# Searching films that contain tungsten for a chosen density of states near the Fermi level

We have 11 films that contain tungsten. We want one whose density of states near the Fermi level is 0.34 states/eV per atom, give or take 0.03 states/eV per atom. Candidates are calculated one by one with PBEsol in VASP.

Earlier calculations give the mean nearest-neighbour distance of each candidate. They are listed below.

| candidate | crystal structure | film | mean nearest-neighbour distance (Å) |
|---|---|---|---|
| TaW(110) | – | 9 Å, Ta at the surface | 2.728 |
| WSnO4(100) | Cmmm | 13.6 Å | 1.949 |
| NbW2MoSi8(010) | Cmmm | 7.9 Å | 2.524 |
| VWSi4(110) | C2/m | 11.7 Å | 2.519 |
| W7Mo2(001) | – | 14 Å, Mo at the surface | 2.684 |
| NbWSi4(010) | P2_1/m | 9.1 Å | 2.565 |
| Ru3W(0001) | P6_3/mmc | 4.3 Å | 2.507 |
| IrWO4(010) | Cmmm | 13.4 Å | 1.958 |
| TaW3(110) | Fm-3m | 6.7 Å | 2.700 |
| HfWC(11-20) | P3m1 | 4.6 Å | 2.086 |
| CuPt2W(110) | P4/mmm | 5.9 Å | 2.652 |

For films that contain tungsten, earlier results link mean nearest-neighbour distance and density of states near the Fermi level. Where the mean nearest-neighbour distance is larger, the density of states near the Fermi level is mostly higher too. That steers the search. We begin with Ru3W(0001). It gives 1.12 states/eV per atom. Too high. The next candidate should have a smaller mean nearest-neighbour distance. We take WSnO4(100) (1.949 Å), which gives 0.26 states/eV per atom. The last two results, joined by a straight line, point to a mean nearest-neighbour distance of roughly 2.001 Å. Next: IrWO4(010) (1.958 Å), result 0.36 states/eV per atom. This is the crystal we were looking for.